In this exercise, the biaxial strain in the (001) plane is varied until the strain normal to the plane of WO3 (ReO3 type) lies within 0.030 % of 0.290 %. The strain normal to the plane is calculated with PBE in VASP. The settings that can be run are -2, -1, +1 and +2 %, and nothing in between.

Starting at +1 %, the result is −0.141 %. So far the result is too low, and it is known that a crystal that is stretched in a plane usually gets thinner across it. The search therefore continues with −1 % and obtains 0.147 %. The last two runs, joined by a straight line, point to about −2.0 %. At −2 %, the nearest setting available, the result is 0.300 %. That is close enough to 0.290 % to lie within the tolerance, so the search stops after three runs.